**Finding the strain along [010] under uniaxial stress at which Pd2Se3S (P2_1) reaches a chosen mean nearest-neighbour distance**

For Pd2Se3S (P2_1), the question is what strain along [010] under uniaxial stress gives a mean nearest-neighbour distance of 2.361 Å, within 0.001 Å. Runs at different settings were calculated in Quantum ESPRESSO 7.5 with rev-vdW-DF2. Calculations can only be carried out at the following settings: -1, -0.5, 0, +0.5 and +1 %.

The first run, at 0 %, gives 2.357 Å.

At this stage the value is too low. Since stretching a crystal usually moves its atoms apart, the search moved to +0.5 %, and the calculation there gave 2.359 Å.

Following a straight line through the last two points, the target should be reached at about +1.00 %. At +1 %, the closest setting available, the result is 2.361 Å.

With 2.361 Å at +1 %, the target is met, and the search ends after three runs.